The aim was to find the biaxial strain in the (010) plane for which the minimum direct gap of MgCd5S6 (Cm) equals 1.328 eV within 0.005 eV. All runs used PBEsol in the unnamed plane-wave code. Calculations are available only at the following settings: -3.6, -2.4, -1.2 and 0 %.

We began at 0 %, which yields 1.340 eV.

A value above the target at the limiting setting restricted the search to the settings on the opposite side. Accordingly, -1.2 % was chosen for the second run, and it gave 1.327 eV.

This agrees with the target of 1.328 eV within the tolerance, and the search ends after two runs.

Interpolated between the runs, exactly 1.328 eV would be attained at roughly -1.11 %.